Using r2SCAN+D3(BJ) in the unnamed code, the density of states near the Fermi level is calculated for candidates from a set of 8 crystals of space group C2/m, one after another, until one reaches 0.546 states/eV per atom within 0.007 states/eV per atom. The atomic positions and cell shapes were optimized in advance with another method, r2SCAN.

Before the search, the mean atomic mass of all candidates is known. The values are given below.

```
candidate  mean atomic mass (u)
Nb2Mo3                       95
Ta2Nb3As5                   102
ZrHf2TiN4                    69
ZrHfTi2N4                    53
ZrTi2VN4                     37
WMo2                        125
AlCu                         45
ZrTi2TaN4                    53
```

Earlier results for crystals of space group C2/m show that those with a higher mean atomic mass mostly have a higher density of states near the Fermi level. This guides the choice of candidates. For the first candidate, Nb2Mo3, the calculated density of states near the Fermi level is 0.524 states/eV per atom. Since the result is below the target, a crystal with a higher mean atomic mass is chosen next. This is Ta2Nb3As5, whose mean atomic mass is 102 u, and its result is 0.544 states/eV per atom. This is close enough to the target of 0.546 states/eV per atom, and the search among the crystals ends here.